CsCdIF2 (Pmmm): finding the biaxial strain in the (001) plane that gives a chosen density

This section determines the biaxial strain in the (001) plane at which CsCdIF2 (Pmmm) attains a density of 4.914 g/cm³, with a tolerance of 0.006 g/cm³. All runs use PBE in GPAW 26.7.0. Runs are possible at -1, -0.5, 0, +0.5 and +1 % and at no other setting.

The search starts at +0.5 %, where the value is 4.883 g/cm³. At this stage the value is too low. Because stretching a crystal usually lowers its density, the search moves to 0 %. The result is 4.911 g/cm³. This meets the target of 4.914 g/cm³ within the tolerance. The search stops after two runs.